Goal: among 12 films with (010) faces that contain oxygen, one with an electron affinity of 2.120 eV, within 0.100 eV. I run r2SCAN in GPAW 26.7.0 on the candidates one after the other.

Listing the band gap of each candidate, taken from calculations done before:

| candidate | crystal structure | film | band gap (eV) |
|---|---|---|---|
| HfO2(010) | P2_1/c | 5.2 Å | 2.41 |
| SnSiO4(010) | Cmmm | 16.1 Å | 2.22 |
| NbVO5(010) | Cm | 5.6 Å | 2.03 |
| Bi2O3(010) | P2_1/c | 8.1 Å | 2.96 |
| ZrSiGe2O8(010) | Cmmm | 9.6 Å | 2.40 |
| Si2N2O(010) | Cmc2_1 | 5.5 Å | 3.21 |
| HfSnO4(010) | P2_1/c | 9.6 Å | 3.07 |
| GeSnO4(010) | Cmmm | 13.3 Å | 1.57 |
| Y2O3(010) | Pccn | 12.1 Å | 2.69 |
| ZrHfO4(010) | Pmmn | 7.1 Å | 4.05 |
| Zr2HfTiO8(010) | Cmmm | 6.8 Å | 3.88 |
| Zn2SnO4(010) | Pbam | 14.6 Å | 1.96 |

Earlier results for films with (010) faces that contain oxygen show that those with a larger band gap mostly have a smaller electron affinity. I use this to choose the next candidate. I started with HfSnO4(010) and got 5.099 eV. That is too high, so next is a crystal with a larger band gap: ZrHfO4(010), at 4.05 eV. It gives 2.086 eV. Good enough: this crystal meets the target, and it took two runs.